This search looks among 15 crystals of space group R3m for a maximum zone-centre phonon frequency without LO shift of 696.36 cm⁻¹ within 20.00 cm⁻¹. Candidates are taken one by one, and each is calculated with PBEsol in the unnamed plane-wave code.

The bulk modulus of each candidate is known from earlier calculations and is listed in the table below.

```json
[
  {"candidate": "MoSiC2", "bulk modulus (GPa)": 224},
  {"candidate": "Zn3CdSeS3", "bulk modulus (GPa)": 70},
  {"candidate": "Tl3SbSe3", "bulk modulus (GPa)": 23},
  {"candidate": "TaVMoC2", "bulk modulus (GPa)": 286},
  {"candidate": "Zn2Cd3Te3S2", "bulk modulus (GPa)": 49},
  {"candidate": "Ga2In5N7", "bulk modulus (GPa)": 145},
  {"candidate": "Li4MgHg2Ge", "bulk modulus (GPa)": 42},
  {"candidate": "Al4GaAsP4", "bulk modulus (GPa)": 83},
  {"candidate": "CaMgSi2Ge2", "bulk modulus (GPa)": 61},
  {"candidate": "Al3GaInSb5", "bulk modulus (GPa)": 51},
  {"candidate": "Hf2GeSn", "bulk modulus (GPa)": 98},
  {"candidate": "Li4CuAuSb2", "bulk modulus (GPa)": 60},
  {"candidate": "K4CdAsP", "bulk modulus (GPa)": 17},
  {"candidate": "GaBP2", "bulk modulus (GPa)": 111},
  {"candidate": "Ga3In2N5", "bulk modulus (GPa)": 160}
]
```

Earlier results for crystals of space group R3m show that those with a higher bulk modulus mostly have a higher maximum zone-centre phonon frequency without LO shift, and we use this to guide the choice. We start with K4CdAsP, which gives 333.96 cm⁻¹. The result is too low. Going to a higher bulk modulus leads us to Ga3In2N5 (bulk modulus 160 GPa), with a result of 697.77 cm⁻¹. With this result inside the tolerance, the search stops here, after two runs.